I looked for the share of In replaced by Ga at which InN (wurtzite) has a Poisson's ratio of 0.2965, allowing 0.0030 either way, using PET-OMAD-S in UPET 0.3.1. Only the settings 0, 25, 50, 75 and 100 % can be run, and no values in between.

The calculation at 25 %, the first of the series, gave 0.3156.

This value is too high. As one run does not show which way to go, I tried 75 % next, which gave 0.2895.

Drawing a straight line through the last two results, one arrives at about 62 %. The closest setting available is 50 %, and it gave 0.2980.

With this result the target is met within the tolerance, after three runs.